Finding the strain along [0001] under uniaxial stress for a set density in AlGePbH (P3m1)

Here, PBEsol calculations in VASP locate the strain along [0001] under uniaxial stress that gives AlGePbH (P3m1) a density of 7.04 g/cm³ to within 0.01 g/cm³. Only the settings -1.5, 0, +1.5 and +3 % are available for this search.

Starting at 0 %, the calculation gives 6.98 g/cm³.
The value so far is too low. Since stretching a crystal usually lowers its density, the search moves to -1.5 %, which gives 7.04 g/cm³.
This result is close enough to 7.04 g/cm³, and the search ends after two runs.